Finding a target volume per atom for ZnIr2B2 (I4/mmm) by varying the biaxial strain in the (001) plane

At which biaxial strain in the (001) plane does the volume per atom of ZnIr2B2 (I4/mmm) reach 11.14 Å³, within 0.01 Å³? We answer this with calculations using PBE in VASP 6.6.1. Runs are available at -3.6, -2.4, -1.2 and 0 % and at no other settings.

A first calculation at 0 % yields 11.37 Å³. It helps to recall that stretching a crystal usually gives it more volume. With the value too high, this points us toward -2.4 %, which gives 11.15 Å³. That is within the tolerance, and no further runs are needed.